For Zr2Br3Cl5 (P1), the biaxial strain in the (001) plane is sought at which the density equals 3.43 g/cm³ to within 0.01 g/cm³. The calculations employ PBE+D3(BJ) and were run in VASP. It should be noted that results can be obtained only at -2, -1, 0, +1 and +2 %.

The initial run was made at +1 % and produced 3.32 g/cm³. Because stretching a crystal usually lowers its density, a value that is too low indicates which side of the range to pursue. The run at -1 % was chosen on that basis and yields 3.40 g/cm³.

On a straight-line estimate through the last two results, the target lies at about -1.8 %. The next run was therefore made at -2 %, the nearest possible setting, and gave 3.44 g/cm³. The search is therefore complete, having required three runs in total.

A summary of every run described above follows, listed in the order in which the runs were completed.

| strain (%) | density (g/cm³) |
|---|---|
| 1 | 3.32 |
| -1 | 3.40 |
| -2 | 3.44 |